## A target elastic constant C12 among crystals that contain silicon

Which of 12 crystals that contain silicon has an elastic constant C12 of 72.65 GPa, within 5.00 GPa, is determined by calculating the elastic constant C12 for one candidate at a time with PBE in VASP 6.6.1.

The formation energy of each candidate is known from earlier calculations and is listed below.

```
candidate,structure,formation energy (eV/atom)
Si9C,I-4,0.058
Rb2PtSi2,P-3m1,-0.053
Si3Sn5,P-43m,0.142
SnSiO4,P-42_1m,-2.018
SiGe2Sn,P-4m2,0.075
SiO2,Fd-3m,-2.800
Co3PdSi4,R3,-0.494
WMoSi4,P4/nmm,-0.416
ZrSiO,P4/nmm,-1.802
NaLiSiH6,F-43m,-0.082
Pd2Si,I4/mmm,-0.618
ZnSiSe3,R3c,-0.244
```

The choice is guided by earlier results for crystals that contain silicon, in which a higher formation energy mostly came with a lower elastic constant C12.

A value of 115.68 GPa is calculated for the first candidate, WMoSi4.

As the last value lies above the target, SiGe2Sn, with a higher formation energy of 0.075 eV/atom, follows. It yields 23.13 GPa.

From a straight line through the two most recent points, a formation energy of about -0.188 eV/atom is expected to meet the target. Among those left, ZnSiSe3 (-0.244 eV/atom) is nearest, and its result is 67.50 GPa.

From the results so far and the rule guiding the search, a formation energy between -0.416 eV/atom and -0.244 eV/atom is indicated for the wanted crystal. No untried candidate falls in this range, and the search is ended after three runs. The closest result was obtained for ZnSiSe3, with 67.50 GPa.